# Matching a target elastic constant C33 among crystals that contain copper

The target was an elastic constant C33 of 291.1 GPa, within 10.0 GPa, among 15 crystals that contain copper. Each candidate was calculated separately with PET-OMat-S in UPET.

The following table gives the formation energy of the candidates, as found in earlier calculations.

```
candidate	formation energy (eV/atom)
CoCu2Ag (P4/mmm)	0.1833
CoCu2 (P-3m1)	0.0974
CoCu2Pt (P4mm)	-0.0120
Co3Cu4 (R-3m)	0.1210
La2CoCuSb4 (P-4m2)	-0.6585
Co2NiCu (P-6m2)	0.0781
CoCuPt2 (R3m)	-0.0109
Ba2CuTeSe6 (I4/m)	-0.8171
CoCu2 (I4/mmm)	0.1179
CoCuPt2 (P-6m2)	-0.0926
NiCuSbAs (P3m1)	-0.1240
Co2Ni3Cu3 (P-4m2)	0.0866
CdCu3S4 (P3m1)	-0.2408
ThCu2 (P6/mmm)	-0.2046
CuAu2Pt3Sn6 (P-3m1)	-0.3613
```

The choice of candidates followed earlier results for crystals that contain copper, in which a higher formation energy mostly came with a higher elastic constant C33. The search started with CuAu2Pt3Sn6, for which the result was 163.3 GPa. A result that low called for a higher formation energy. The next candidate, Co2NiCu, with a formation energy of 0.0781 eV/atom, gave 330.5 GPa. From the last two results, a straight line gave a formation energy of roughly −0.0254 eV/atom for the target. CoCu2Pt, with −0.0120 eV/atom, was nearest among those left and gave 193.6 GPa. The result fell short of the target, and CoCuPt2 (R3m), whose formation energy was −0.0109 eV/atom, was chosen for its higher formation energy. It gave 296.8 GPa. This crystal met the tolerance, and the search stopped after four runs.